For MgHgS2 (P-4m2), which biaxial strain in the (001) plane gives a Poisson's ratio of 0.383, within 0.001? We answer this with calculations in Quantum ESPRESSO, using PBEsol. Calculations can be run only at the following settings: -2, -1, 0, +1 and +2 %.

At 0 %, the starting point, the result is 0.371. That is too low, and one run does not show which way to go, so a second run is made at −1 %. It gives 0.377. From the last two runs, a linear estimate places the target near −2.0 %. The run at −2 %, the nearest available, yields 0.383. Since this is close enough to 0.383, the search ends at this point.

Below, the runs just described are listed in the order in which they took place.

| strain (%) | Poisson's ratio |
|---|---|
| 0 | 0.371 |
| −1 | 0.377 |
| −2 | 0.383 |